We want to find the pressure at which Ba2ZrTiO6 (P4/mmm) has a lattice parameter a of 4.089 Å, give or take 0.002 Å. To find it, we run PBEsol calculations in Quantum ESPRESSO. The available settings are limited to 0, 1.5, 3, 4.5 and 6 GPa.

We start at 6 GPa and get 4.055 Å. Our current value is too low, and pressure usually shortens the lattice parameters. The search therefore moves to 4.5 GPa, which gives 4.065 Å. Drawing a straight line through the last two results, we expect the target near 0.9 GPa. We take the closest available setting, 1.5 GPa, and get 4.088 Å. This lies within the tolerance around the target of 4.089 Å, and the search stops after three runs.